# How we picked a crystal by its formation energy from crystals that contain potassium

We had 13 crystals that contain potassium and wanted one with a formation energy of −2.693 eV/atom, give or take 0.090 eV/atom. Each candidate took its own PBE calculation in VASP 6.6.1, one after the other. Earlier calculations had already given us the volume per atom of all the candidates. They are listed here.

```
candidate,structure,volume per atom (Å³)
KNaLa2Ti4O12,Imm2,12.13
K5Br4Cl,I4/mmm,36.76
KW3O9,P6mm,14.28
K8Ag2Au2BiSb3,Cm,35.44
K2La2V3O10,I4/mmm,12.92
K2ZrWCl6,P-3m1,26.25
K4Li2AsP,Amm2,30.12
K2TaAgS4,Fddd,29.19
KHfAsCl2,P-6m2,30.66
K3BiSbCl9,P3m1,34.33
KNaCo4Se4,C2/m,19.23
RbKAu2,Heusler,34.79
KNbSO2,P4mm,18.98
```

Earlier results for crystals that contain potassium showed that those with a larger volume per atom mostly had a higher formation energy. We used that to guide the choice.

First up was K4Li2AsP. Its formation energy was −0.428 eV/atom.

With the result above the target, we chose KNaLa2Ti4O12, which had a smaller volume per atom at 12.13 Å³, and got −3.065 eV/atom.

A straight line through the last two results put the target at a volume per atom of about 14.67 Å³. Of the crystals left, KW3O9 came nearest, with 14.28 Å³, and it gave −2.209 eV/atom.

The linear estimate from the last two results gave a volume per atom of about 13.06 Å³ for the target. Nearest among the rest was K2La2V3O10, at 12.92 Å³, with a result of −2.686 eV/atom.

That matched −2.693 eV/atom, which made this the crystal we had been after.